**Selecting from crystals that contain sulfur by band gap**

Which of 12 crystals that contain sulfur has a band gap of 4.879 eV, within 0.100 eV? We answer this by calculating the band gap with G0W0@PBE in VASP, one candidate after the other. The geometries used here come from an earlier relaxation with r2SCAN. The table below lists the mean atomic mass of each candidate, which is already known.

```
candidate           mean atomic mass (u)
Pb4TeSO10 (Cm)                        72
ZrTiSn2S8 (C2/m)                      53
In2SeS (Pmn2_1)                       85
GeSnSeS (R3m)                         76
CaHgSO (P6_3mc)                       72
Li4SeS3 (P3m1)                        25
K2S (antifluorite)                    37
Zn2SeS (P-4m2)                        60
Sn4Se7S (C2)                          88
Mg2SeS (P4/mmm)                       40
BeS (P4_2/mnm)                        21
Ga2HgS4 (I-4)                         67
```

Among crystals that contain sulfur, a higher mean atomic mass has mostly gone with a smaller band gap in earlier results, and the search uses this to choose the next candidate.

For the first candidate, Mg2SeS, the calculation gives 3.449 eV. The target lies above this result, so the search continues with BeS, which has a lower mean atomic mass of 21 u. It yields 4.822 eV. This is the crystal the search was looking for.